Search for a target volume per atom among crystals of space group P1

We looked for a volume per atom of 23.5 Å³, within 0.8 Å³, among 13 crystals of space group P1. One candidate at a time was calculated with SevenNet-l3i5 in SevenNet. For all candidates, the mean atomic mass is known in advance, as listed below.

| candidate | mean atomic mass (u) |
|---|---|
| MgZn2SnO4 | 42.22 |
| Cd2SiGeAs2P2 | 67.17 |
| SiGe2SnO8 | 35.00 |
| Al5Ga7C3 | 43.93 |
| YAl6InO12 | 27.88 |
| Ge2BiSbTe5 | 123.78 |
| Mg2Zn2Si4P3N5 | 28.42 |
| ZnCu2GeTe2Se2 | 84.78 |
| CsRbLu2Se4 | 110.53 |
| Al2GaInS5O | 41.48 |
| ZrHf3O8 | 62.89 |
| Al3Ga5Te2Se2S4 | 60.68 |
| RbKIn2B2P4H2O18 | 26.32 |

In earlier results for crystals of space group P1, crystals whose mean atomic mass is higher mostly have a larger volume per atom. We rely on this trend when selecting candidates.

The first calculation, for Mg2Zn2Si4P3N5, gave 13.9 Å³.

To raise the result, the next candidate needed a higher mean atomic mass. Cd2SiGeAs2P2, with 67.17 u, gave 24.0 Å³.

It is therefore the crystal that was looked for. The search required two runs.